The task is to find, among 9 crystals that contain nickel, one whose maximum zone-centre phonon frequency without LO shift is 224.87 cm⁻¹, within 20.00 cm⁻¹. Candidates are calculated one after another with CHGNet 0.3.0 in the chgnet package.

Below, each candidate appears with its mean atomic mass, which is already known.

```
candidate    structure  mean atomic mass (u)
GaNi3       Cu3Au type                  61.5
Cr3NiO6             R3                  31.1
CdNiO2            R-3m                  50.8
InNi2PO6            R3                  35.9
Ba4FeNiO8           Pc                  56.6
La2AlNiO6       P4/mmm                  45.9
Ni3Cu2SbO8        R-3m                  39.5
CoNi            P4/mmm                  58.8
Ni3Ge       Cu3Au type                  62.2
```

The choice is guided by earlier results for crystals that contain nickel, where a higher mean atomic mass mostly went along with a lower maximum zone-centre phonon frequency without LO shift. The calculation for Ba4FeNiO8, our first candidate, gives a maximum zone-centre phonon frequency without LO shift of 581.99 cm⁻¹. That result is too high, so a crystal with a higher mean atomic mass comes next: GaNi3, whose mean atomic mass is 61.5 u. It gives 226.20 cm⁻¹. This is the crystal we were looking for, so the search ends here.